Dependence of the band gap of Na3ICl2 (P-3m1) on biaxial strain in the (0001) plane

Sought: the biaxial strain in the (0001) plane that gives Na3ICl2 (P-3m1) a band gap of 3.073 eV ± 0.006 eV. Method: PBE. Program: Quantum ESPRESSO. Calculations are available only at 0, +0.8, +1.6 and +2.4 %.

Run 1: 0 %, result 2.955 eV. Run 1 was placed at a boundary setting and returned a value below the target. All remaining candidates lie on one side of it. The next run, at +0.8 %, returned 2.997 eV.

A straight line through the last two results puts the target near +2.25 %. At +2.4 %, the nearest setting available, the value is 3.072 eV. This is within the tolerance of the target, and the search ends.